This section describes a search over 11 films with (110) faces. The target is an ionisation energy of 7.13 eV, with a tolerance of 0.08 eV, and each ionisation energy is computed with SCAN in GPAW 26.7.0, one candidate at a time. The crystal structures had been relaxed with PBE before these calculations.

The table below gives the band gap for each candidate, taken from earlier calculations.

```
candidate      crystal structure                     film  band gap (eV)
LiAgF2(110)               Pmn2_1                    8.5 Å            2.0
AlAs(110)            zinc blende                   10.1 Å            1.1
GaAs(110)            zinc blende                   10.2 Å            1.0
ScAlN2(110)               P4/mmm                    4.3 Å            1.4
BaPbCl4(110)                   –  10 Å, Pb at the surface            3.9
In3SbAs2(110)                  –  13 Å, Sb at the surface            0.4
GaSb(110)                      –  11 Å, Sb at the surface            0.5
InAs(110)                      –  13 Å, As at the surface            0.7
LiInTe2(110)               I-42d                   11.5 Å            1.9
InP(110)             zinc blende                   10.5 Å            1.3
Si(110)                  diamond         17.4 Å, H-capped            1.1
```

Earlier results suggest a useful rule for films with (110) faces: those with a larger band gap mostly have a higher ionisation energy. The search followed this rule.

For ScAlN2(110), the first candidate, the calculated ionisation energy is 3.70 eV.

To bring the value up, we take BaPbCl4(110), which has a larger band gap (3.9 eV). This gives 7.17 eV.

This is within the tolerance of the target value, so this crystal is the one we wanted and no further candidates need to be checked.